# Tuning the strain normal to the plane of SiGeO4 (Cmmm) by biaxial strain in the (001) plane

The strain normal to the plane of SiGeO4 (Cmmm) is to reach −0.38 %, within 0.08 %, by choice of the biaxial strain in the (001) plane. Runs use PBE in VASP 6.6.1. The settings open to calculation are -1.5, -0.75, +0.75 and +1.5 %, and no others.

The first run, at −0.75 %, gives 0.43 %. So far the result is too high, and because a crystal that is stretched in a plane usually gets thinner across it, the search moves to +1.5 %: −0.80 %. A linear estimate through the last two results gives about +0.73 %. Nearest available is +0.75 %: −0.41 %. This meets the target within the tolerance. The search ends after three runs.